The question addressed was at which biaxial strain in the (100) plane the density of ZnCd2Se2S (Cm) attains 5.337 g/cm³, within 0.009 g/cm³. It was answered by PBEsol calculations performed with Quantum ESPRESSO 7.5. Only the settings -2, -1, 0, +1 and +2 % can be used for the runs.

The first run, at 0 %, gave 5.315 g/cm³. A value that is too low has been obtained up to this point. Since stretching a crystal usually lowers its density, the setting -2 % is selected next, and the result is 5.409 g/cm³. With the target lying between the results for -2 % and 0 %, the next calculation was performed at -1 %, which gave 5.362 g/cm³. The search is ended without a suitable setting. For the neighbouring settings -1 % and 0 %, results on either side of 5.337 g/cm³ were obtained, and neither lies within the tolerance. The nearest result, 5.315 g/cm³, was given by 0 %. Linear interpolation between the two places the target at about -0.5 %.